We search 11 crystals that contain germanium for one with a minimum direct gap of 0.97 eV, within 0.10 eV. One candidate at a time is calculated with PBEsol in the unnamed code.

Earlier calculations give the mean nearest-neighbour distance of each candidate, as listed below.

```
candidate           mean nearest-neighbour distance (Å)
TiGe2O6 (C222)                                   1.7484
GeSnTeSe (R3m)                                   2.8543
SrTi2GeO6 (P4/mmm)                               2.0856
Hf3GeO8 (P-4m2)                                  2.0017
ZrGePb2O6 (Amm2)                                 1.9857
Si3Ge (P2_1/m)                                   2.3617
ZnGeP2 (I-42d)                                   2.3362
ZrTiGePbO6 (Pmm2)                                1.9865
ZrGeO3 (P4mm)                                    2.0453
Ag6WGeS8 (Pm)                                    2.3120
GeTe (rock salt)                                 2.9538
```

The choice is guided by earlier results for crystals that contain germanium. In these, the crystals with a larger mean nearest-neighbour distance mostly have a smaller minimum direct gap.

1. The first candidate is ZrGeO3. Its minimum direct gap comes out as 2.22 eV.
2. Too high. Following the rule of thumb, we pick ZnGeP2, with a larger mean nearest-neighbour distance of 2.3362 Å. The result is 1.24 eV.
3. Linear estimate from the last two results: mean nearest-neighbour distance about 2.4163 Å. The nearest remaining candidate, Si3Ge at 2.3617 Å, gives 0.18 eV.

The search ends here without a match. From the results so far and the rule that guided the search, the wanted crystal should have a mean nearest-neighbour distance between 2.3362 Å and 2.3617 Å. None of the untried candidates falls in that range. The closest result was that of ZnGeP2, at 1.24 eV.